Among 9 crystals that contain ruthenium, a crystal with a density of 6.282 g/cm³ (tolerance 0.200 g/cm³) was sought. Each candidate was calculated in turn with PBE in Quantum ESPRESSO 7.5.

The mean atomic mass was known for each candidate in advance:

| candidate | structure | mean atomic mass (u) |
|---|---|---|
| Ni2Ru3 | P-3m1 | 84.1 |
| CoNiRuSi6 | P3m1 | 43.0 |
| RuWO4 | Cmmm | 58.2 |
| RuW2 | P-3m1 | 156.2 |
| ZrRuSi2 | P4/mmm | 62.1 |
| Co2PtRuSi8 | P4/mmm | 53.2 |
| IrRuSi4 | P4/mmm | 67.6 |
| TiNbRu2 | Pmma | 85.7 |
| TaRuO4 | P2_1/c | 57.7 |

The choice was guided by earlier results for crystals that contain ruthenium, among which a higher mean atomic mass mostly went with a higher density. Run one was done for IrRuSi4 and gave 7.286 g/cm³. The value was above the target. TaRuO4 followed, with a lower mean atomic mass of 57.7 u, and yielded 9.190 g/cm³. The rule of thumb failed for TaRuO4, whose result moved further from the target. The mean atomic mass was clearly not the only influence, and the search proceeded. Since the value exceeded the target, CoNiRuSi6 was chosen for its lower mean atomic mass of 43.0 u. The result was 5.190 g/cm³. The last two results, joined by a straight line, indicated a mean atomic mass of roughly 47.0 u. The next candidate was Co2PtRuSi8 (53.2 u), giving 6.222 g/cm³. This crystal matched the requirement, and the search ended after four runs.